# Finding a crystal of chosen effective hole mass among crystals of space group R3m

Calculations with PBE in VASP are run on one candidate at a time to find which of 10 crystals of space group R3m has an effective hole mass of 0.45 mₑ, within 0.03 mₑ.

Earlier calculations supply the minimum direct gap for the candidates, tabulated here.

```
candidate    minimum direct gap (eV)
Mg2Zn5CdSe8                    0.962
MgCd3SeS3                      0.970
Mg2Zn3Se2S3                    1.520
Ga2AsP                         0.708
Mg2Zn2Te3Se                    1.222
CsLiBrCl                       4.213
NaLaTeSe                       2.297
GaAl3As4                       1.051
KAgIBr                         2.201
InGaZnO4                       1.096
```

Earlier results suggest that, within crystals of space group R3m, the effective hole mass is mostly larger where the minimum direct gap is larger. This informs the next choice.

1. Starting with KAgIBr, the calculated effective hole mass is 0.87 mₑ.
2. Above target. Next is InGaZnO4, whose minimum direct gap is smaller, at 1.096 eV. It returns 0.99 mₑ.
3. Contrary to the rule of thumb, the result for InGaZnO4 moves away from the target, so the minimum direct gap is only a rough guide. The search continues. As the value is above the target, Ga2AsP is chosen next for its smaller minimum direct gap of 0.708 eV. It yields 0.12 mₑ.
4. A linear estimate from the last two results places the target near a minimum direct gap of 0.855 eV. The closest remaining candidate is Mg2Zn5CdSe8, at 0.962 eV, which gives 0.43 mₑ.

That matches the target of 0.45 mₑ within the tolerance, so this is the crystal looked for, found after four runs.